Which biaxial strain in the (11-20) plane gives Al2GaInN4 (P3m1) a minimum direct gap of 0.668 eV, within 0.010 eV? Runs with PBEsol in VASP settle this. We may carry out runs at -1, 0, +1 and +2 % and at no intermediate or additional settings.

A first calculation at −1 % yields 0.910 eV. The first run, at the outermost setting, gave a value that is too high. With that, the search can only move in one direction. Next comes 0 %, with a result of 0.900 eV. Since the last step did not go far enough, +1 % is tried next, giving 0.784 eV. Linearly, the target would lie at about +2.0 %. The closest setting available is +2 %. It gives 0.665 eV. The result agrees with the target of 0.668 eV within the tolerance, so no further runs are needed.

For reference, all of the runs are set out below in the order in which they were made.

```
strain (%),minimum direct gap (eV)
-1,0.910
0,0.900
1,0.784
2,0.665
```